### Biaxial strain in the (100) plane as a means of setting the mean nearest-neighbour distance of InTlTe2 (I4/mcm)

We seek the biaxial strain in the (100) plane at which the mean nearest-neighbour distance of InTlTe2 (I4/mcm) equals 3.0018 Å to within 0.0020 Å. The calculations use r2SCAN as implemented in GPAW. Runs are limited to -3, -2, -1 and 0 %, and no intermediate settings are available.

The first run, at 0 %, gives 3.0269 Å.

So far the value is too high. It is known that stretching a crystal usually moves its atoms apart. The search therefore moves to -2 %, which gives 3.0016 Å.

This agrees with the target of 3.0018 Å within the tolerance, and the search ends after two runs.

Interpolated between the calculated points, 3.0018 Å is reached at about -1.98 %.